Which of these 14 crystals that contain selenium has a band gap of 2.58 eV, within 0.04 eV? We find out by calculating band gap for one candidate after another with MS2 in VASP 6.6.1. The geometries come from an earlier relaxation with r2SCAN+rVV10.

We already have the mean atomic mass for every candidate, listed below.

```
candidate    structure  mean atomic mass (u)
HfNbW2Se8         Pmm2                 105.9
Ge4TeSe2S           Pm                  76.0
SnSeS               Pm                  76.6
PtSeS             P3m1                 102.0
NbW2MoSe8         Pmm2                  99.0
Pb4Se3S         P4/mmm                 137.2
Pb4Se3S           Pmm2                 137.2
SnSe              Pnma                  98.8
Se2C              Pa-3                  56.7
GeSnSeS         P2_1/m                  75.6
Ge2SnSb2Se6        R3m                  89.2
TiNbW2Se8         Pmm2                  95.0
Pb4TeSe2S           Pm                 143.3
Sn4TeSe2S           Pm                  99.1
```

In crystals that contain selenium, the trend from earlier results is that the band gap is mostly smaller where the mean atomic mass is higher. We'll let that guide the choice.

1. Starting with PtSeS, the result is 0.36 eV.
2. This is too low. A crystal with a lower mean atomic mass is next. This is GeSnSeS, with a mean atomic mass of 75.6 u. It gives 0.89 eV.
3. Since the result is below the target, we pick Se2C with its lower mean atomic mass of 56.7 u. That gives 2.56 eV.

So this is the crystal we were looking for.